## Finding the biaxial strain in the (001) plane that gives TiClO (Pmmn) a target strain normal to the plane

We search for the biaxial strain in the (001) plane that sets the strain normal to the plane of TiClO (Pmmn) to 1.66 % within 0.30 %. Each run uses r2SCAN+D3(BJ) in VASP 6.6.1. Calculations are available only at -3, -1.5, +1.5 and +3 %.

The first run, at −3 %, gives 3.99 %. The result to date is too high. The next step follows from the fact that a crystal that is stretched in a plane usually gets thinner across it. Setting +1.5 % gives −1.45 %. A linear estimate places the target near −1.1 %. The closest available setting is −1.5 %. The run gives 1.76 %. This is within the tolerance, so no further run is needed.